The biaxial strain in the (0001) plane at which the density of Ge2As2Te5 (P-3m1) reaches 6.352 g/cm³ within 0.009 g/cm³ is sought. It is determined by rev-vdW-DF2 calculations with VASP. Runs are restricted to -3, -2, -1 and 0 %, and no other settings can be used.

Starting at 0 %, the result is 6.232 g/cm³. It is known that stretching a crystal usually lowers its density. With the current value too low, -1 % was therefore chosen next, and 6.288 g/cm³ was obtained. Linear estimation from the last two runs gives about -2.1 %. The run is made at -2 %, the closest available, with the result 6.347 g/cm³. This result lies within the tolerance of the target value, so no further runs were made.